A volume per atom of 13.30 Å³, within 0.04 Å³, is targeted for V3Ga (Pm-3n) by varying the pressure. All runs were made in the unnamed plane-wave code with PBEsol. The available settings are limited to -2, 0, 0.3, 3 and 10 GPa.

The first run, at 0 GPa, gives 13.17 Å³. The value so far is too low. Since pressure lowers the volume per atom, the next run uses -2 GPa, which gives 13.31 Å³. With this, the tolerance is satisfied and the search was stopped. Interpolating between the runs, a value of exactly 13.30 Å³ is estimated at about -1.857 GPa.